For W2Si3Ge (Amm2), the task is to tune the biaxial strain in the (001) plane until the volume per atom is 14.246 Å³ to within 0.030 Å³. The calculations were done with r2SCAN in GPAW. For reference, the setup only allows runs at 0, +0.8, +1.6 and +2.4 %.

Starting at 0 %, the result is 13.874 Å³. As the value is too low and stretching a crystal usually gives it more volume, the search shifts to +1.6 %. That run gave 14.245 Å³. Good enough, as it's inside the tolerance, and the search ends there.